### A target density among crystals that contain tungsten

We search 8 crystals that contain tungsten for a density of 7.0 g/cm³, within 0.2 g/cm³. Candidates are calculated one by one with r2SCAN+rVV10 in the unnamed plane-wave code. We already have the mean atomic mass for all candidates. The table lists it.

```
candidate,structure,mean atomic mass (u)
NbWMo2,Cmm2,117.2
WMoO6,Pm,47.0
W2N,P-31m,127.2
WSeS,P3m1,98.3
W4SeS7,P3m1,86.6
WMo3Se8,P-6m2,92.0
SrMnWO6,P312,46.9
Zr2VWO8,Cmmm,45.4
```

For crystals that contain tungsten, earlier results show that a higher mean atomic mass mostly goes with a higher density. This guides the choice.

First comes W4SeS7, with a result of 7.8 g/cm³.

The result exceeds the target, so a lower mean atomic mass is needed. SrMnWO6 has 46.9 u and gives 5.9 g/cm³.

The value is too low. Next comes WMoO6, whose mean atomic mass is higher, at 47.0 u. It gives 6.4 g/cm³.

After three runs, no crystal reached the target of 7.0 g/cm³. The results and the search rule point to a mean atomic mass between 47.0 u and 86.6 u. None of the untried candidates falls there. The closest was WMoO6, with 6.4 g/cm³.